Among 11 crystals of space group P-4, we look for a crystal whose band gap equals 5.91 eV within 0.20 eV. Each candidate is calculated in turn with r2SCAN in GPAW.

We list the known mean atomic mass of all candidates below.

| candidate | mean atomic mass (u) |
|---|---|
| Si3GeO8 | 23.74 |
| Ta3Si5C8 | 48.71 |
| MgCdSi2As2P2 | 50.58 |
| InCuSeS | 72.35 |
| TlCuSeS | 94.74 |
| Sr4MgCdSi4O14 | 34.31 |
| GaCuSeS | 61.08 |
| Ti3Si5C8 | 23.76 |
| AlCuSeS | 50.39 |
| Zr3Si5C8 | 31.89 |
| MgGeAsP | 50.71 |

Earlier results for crystals of space group P-4 show that those with a higher mean atomic mass mostly have a smaller band gap, and this trend guides the choice among the candidates.

We start with TlCuSeS, whose band gap comes out at 0.00 eV. The value falls short of the target, and we choose Zr3Si5C8, whose mean atomic mass is lower at 31.89 u. It gives 0.67 eV. This is too low, so we turn to a crystal with a lower mean atomic mass: Si3GeO8, with 23.74 u, gives 6.00 eV. The result identifies this crystal as the one sought.